Ga4InSb5 (R3m): reaching a target volume per atom by varying the strain along [0001] under uniaxial stress

For Ga4InSb5 (R3m), we look for the strain along [0001] under uniaxial stress that brings the volume per atom to 31.13 Å³, allowing a tolerance of 0.01 Å³. Each run is a PET-OMat-S calculation in UPET. We are restricted here to a fixed set of settings, namely -1.5, -1, -0.5 and 0 %.

Our starting point is 0 %. There the result is 31.32 Å³. The result is too high. Physics helps with the next choice here: stretching a crystal usually gives it more volume. Following this, we move to -0.5 %, which gives 31.22 Å³. By a linear estimate through the last two runs, the target lies near -0.95 %. The run at -1 %, the nearest available setting, gives 31.13 Å³. This value is close enough to the target, so the search is finished.